The question is which of 12 films with (11-20) faces comes within 0.070 eV of an ionisation energy of 7.083 eV. Calculations with HSE06 in VASP check one candidate at a time. The geometries are those relaxed beforehand with PBEsol. The table lists the band gap of every candidate, taken from earlier calculations.

| candidate | crystal structure | film | band gap (eV) |
|---|---|---|---|
| YInTeSe(11-20) | R3m | 4.2 Å | 2.33 |
| PbS(11-20) | NiAs type | 10.2 Å | 0.22 |
| Cd3TeSeS(11-20) | P3m1 | 6.5 Å | 2.42 |
| AlH3(11-20) | R-3c | 4.4 Å | 4.16 |
| CuH(11-20) | wurtzite | 8.5 Å | 1.76 |
| CaMgTe2(11-20) | P3m1 | 9.5 Å | 3.33 |
| ScInN2(11-20) | – | 8 Å, N at the surface | 0.91 |
| Y2Al5In3N10(11-20) | – | 8 Å, Y at the surface | 2.41 |
| In3SbP2(11-20) | P3m1 | 4.3 Å | 2.22 |
| AlGaSbP(11-20) | P3m1 | 12.3 Å | 1.39 |
| Zn2TeS(11-20) | P3m1 | 8.1 Å | 2.97 |
| AlIn2SbAs2(11-20) | P3m1 | 8.6 Å | 1.60 |

Among films with (11-20) faces, earlier results show that a larger band gap mostly goes with a higher ionisation energy. This guides the choice.

The first calculation treats CaMgTe2(11-20) and yields 6.014 eV. That is too low, so the next candidate has a larger band gap: AlH3(11-20), at 4.16 eV. It gives 7.128 eV. The value falls within the tolerance, which makes this the crystal the search looks for.